We seek, among 14 crystals of four elements, a crystal whose elastic constant C12 equals 113.90 GPa to within 4.00 GPa, calculating the elastic constant C12 of each candidate in turn with SIESTA 5.4.2 using PBEsol+D3.

Earlier calculations provide the formation energy for every candidate, as summarised below.

```
candidate   structure  formation energy (eV/atom)
MgGaInO4          R3m                     -2.1643
Li2CdSnS4       I-42m                     -0.9767
MgCd3Se2S2       P3m1                     -0.8073
MgGaInSe4         R3m                     -0.6875
SiBPN4             R3                     -1.0979
Al3SbAsP         P3m1                     -0.3176
AlTlAsP           R3m                     -0.1151
Mg2HgTe2Se      I-4m2                     -0.6726
Sr2Au2AsP       P-6m2                     -0.9598
SiPbCS            R3m                      0.4226
InBiTeSe2         R3m                     -0.3813
AlGaIn2O6       P-6m2                     -2.1401
AgBiPCl           R3m                     -0.2595
CdHgSeS          P3m1                     -0.4700
```

Earlier results for crystals of four elements point to a common trend: where the formation energy is higher, the elastic constant C12 is mostly lower. This relation guided the choice of candidates. CdHgSeS is taken as the first candidate and yields 68.22 GPa. Too low a result leads next to SiBPN4, whose formation energy of -1.0979 eV/atom is lower, and the calculation gives 111.46 GPa. This value matches the target of 113.90 GPa within the tolerance, so this crystal is the one sought.